The task is to pick from 10 crystals of space group Pm-3m the one whose Debye temperature comes within 20 K of 518 K. Calculations with LDA in VASP 6.6.1 are run for one candidate at a time.

For each candidate, the volume per atom has been calculated before, and we gather these values in the table below.

| candidate | volume per atom (Å³) |
|---|---|
| Fe3RhN | 10.14 |
| Y4Se3S | 21.89 |
| RhRu3N | 12.11 |
| Mg8Si3Ge | 20.61 |
| Hf4CN3 | 11.33 |
| Hf3TaC4 | 11.65 |
| Sn3PbS4 | 23.58 |
| Fe4N | 9.69 |
| V4N3O | 8.35 |
| Sc3InN4 | 11.29 |

Earlier results for crystals of space group Pm-3m show that volume per atom and Debye temperature mostly move in opposite directions, so that a larger volume per atom tends to go with a smaller value of Debye temperature. We use this to guide the choice among the candidates. For Sn3PbS4, our first candidate, the result is 274 K. That falls short, so we pick a candidate with a smaller volume per atom, namely Hf3TaC4 (11.65 Å³), which yields 575 K. Joining the last two results by a straight line, we expect the target near a volume per atom of 13.91 Å³. The closest remaining candidate is RhRu3N, at 12.11 Å³, which yields 548 K. The value lies above the target, so the next candidate should have a larger volume per atom. We take Mg8Si3Ge, with 20.61 Å³, and obtain 527 K. With this result the search ends, since the crystal matches the target of 518 K.